The aim is to find the share of Ga replaced by Al at which the Debye temperature of HfZn3Ga3 (R-3m) equals 332.6 K, within a tolerance of 3.0 K. The calculations use HSEsol in the unnamed plane-wave code. The set of settings at which calculations were possible is limited to 0, 33.3, 66.7 and 100 %.

The first calculation, at 100 %, gives 388.0 K.

A value that is too high at an extreme setting leaves only one direction open. Accordingly, 33.3 % was examined next, and it gave 354.4 K.

Since the last step fell short, the next run proceeds further in the same direction, to 0 %. It gives 332.7 K.

With this result inside the tolerance, the search is complete after three runs.